At what biaxial strain in the (010) plane does Si3GeC6 (Cm) reach a density of states near the Fermi level of 0.135 states/eV per atom, to within 0.004 states/eV per atom? I run r2SCAN+D3(BJ) calculations in VASP 6.6.1 to answer that. The structures come from an earlier relaxation with r2SCAN, not with the method used here. I can run the calculations at -2.4, -1.2, 0, +1.2 and +2.4 % and at no other settings.

Starting at 0 %, I get a value of 0.082 states/eV per atom. The value is too low. With only one run I cannot tell the direction, so I try +1.2 % next and get 0.121 states/eV per atom. The step helps but falls short, so +2.4 % is next. It gives 0.143 states/eV per atom. Although 0.135 states/eV per atom falls between the results for the neighbouring settings +1.2 % and +2.4 %, neither of them comes within the tolerance, so the search ends without a match. Of the two, +2.4 % comes closest with 0.143 states/eV per atom, and interpolating linearly between them puts the target near +2.0 %.